# Locating the target mean nearest-neighbour distance in a screen of crystals that contain lithium

Goal: find which of 10 crystals that contain lithium has a mean nearest-neighbour distance of 2.7564 Å, within 0.0300 Å. Candidates are calculated one at a time with r2SCAN in VASP.

The mean atomic mass is available for all candidates:

<table>
<tr><th>candidate</th><th>structure</th><th>mean atomic mass (u)</th></tr>
<tr><td>NaLiS2</td><td>P6_3/mmc</td><td>24</td></tr>
<tr><td>LiV2O4</td><td>spinel</td><td>25</td></tr>
<tr><td>Rb2LiInCl6</td><td>R-3m</td><td>51</td></tr>
<tr><td>Li2GaRh</td><td>F-43m</td><td>47</td></tr>
<tr><td>LiB</td><td>P6_3/mmc</td><td>9</td></tr>
<tr><td>Cs2LiLaF6</td><td>Fm-3m</td><td>53</td></tr>
<tr><td>LiBiO3</td><td>R-3</td><td>53</td></tr>
<tr><td>LiHg</td><td>CsCl type</td><td>104</td></tr>
<tr><td>Li2InPd</td><td>F-43m</td><td>59</td></tr>
<tr><td>Li2YScS4</td><td>C2/m</td><td>34</td></tr>
</table>

Earlier results for crystals that contain lithium show that those with a higher mean atomic mass mostly have a larger mean nearest-neighbour distance. This guides the choice. We start with LiB. Its mean nearest-neighbour distance comes out as 1.9339 Å. Since the value is too low, we pick Li2InPd, whose mean atomic mass is higher at 59 u. The result is 2.7492 Å. This crystal is therefore the one looked for. Search complete after two runs.